A search was made for the strain along [111] under uniaxial stress at which the volume per atom of CdTe (zinc blende) equals 33.720 Å³ to within 0.040 Å³, using bond-order as implemented in LAMMPS 22 Jul 2025. Only the settings -2.4, -1.2, 0, +1.2 and +2.4 % can be examined, as the runs are restricted to these values.

At 0 %, the initial run yields 34.089 Å³. It is known that stretching a crystal usually gives it more volume. As the result so far was too high, the search continued with -1.2 %, yielding 33.904 Å³. The straight line connecting the two latest results crosses the target at about -2.4 %, and the nearest available choice, -2.4 %, gives 33.717 Å³. This is close enough to the target of 33.720 Å³, and the search ended after three runs.

The following table gathers all of the runs described above, arranged in the order in which they were made.

```json
[
  {"strain (%)": 0, "volume per atom (Å³)": 34.089},
  {"strain (%)": -1.2, "volume per atom (Å³)": 33.904},
  {"strain (%)": -2.4, "volume per atom (Å³)": 33.717}
]
```